The aim is to identify one of 12 crystals of space group I-42m with a formation energy of -1.3518 eV/atom, accurate to 0.1000 eV/atom, and r2SCAN calculations in VASP 6.6.1 are carried out candidate by candidate.

Earlier calculations provide the mean nearest-neighbour distance for every candidate, as summarised below.

| candidate | mean nearest-neighbour distance (Å) |
|---|---|
| Ag2HgSiTe4 | 2.643 |
| ZnIn2Se4 | 2.510 |
| BeCdPb2As4 | 2.433 |
| In4GeBi2Te | 2.748 |
| CaCu2GeTe4 | 2.674 |
| SrCaZr2O6 | 2.179 |
| HfSn3S8 | 2.472 |
| Cu2HgCl4 | 2.346 |
| Na2SrSnS4 | 2.566 |
| Rb3VO8 | 1.835 |
| Li3VO4 | 1.811 |
| ZnAg2GeS4 | 2.330 |

The choice of candidates was guided by earlier results for crystals of space group I-42m, in which a larger mean nearest-neighbour distance is mostly accompanied by a higher formation energy. The first calculation, for SrCaZr2O6, returns -3.6057 eV/atom. As the result falls short of the target, the search turns to a crystal with a larger mean nearest-neighbour distance, namely In4GeBi2Te (2.748 Å), and obtains -0.1529 eV/atom. The linear estimate points to a mean nearest-neighbour distance of about 2.550 Å, and among the crystals still available Na2SrSnS4, at 2.566 Å, lies closest. It gives -1.3527 eV/atom. This value matches the target of -1.3518 eV/atom within the tolerance, so this crystal is the one sought.